We search for the biaxial strain in the (0001) plane that brings the minimum direct gap of Si2Ge (P-3m1) to 1.46 eV ± 0.04 eV. All runs use G0W0@PBEsol in VASP. The crystal structures were relaxed beforehand with PBEsol. Runs are possible only at -2, -1, 0, +1 and +2 %.

A first calculation at +2 % yields 1.21 eV. The first run used a setting at one end of the range. Its result was too low. Only settings on one side remain, so the next run uses +1 %. It gives 1.47 eV. The result meets the target of 1.46 eV within the tolerance. The search ends after two runs. The exact target of 1.46 eV lies at about +1.04 %, by interpolation between runs.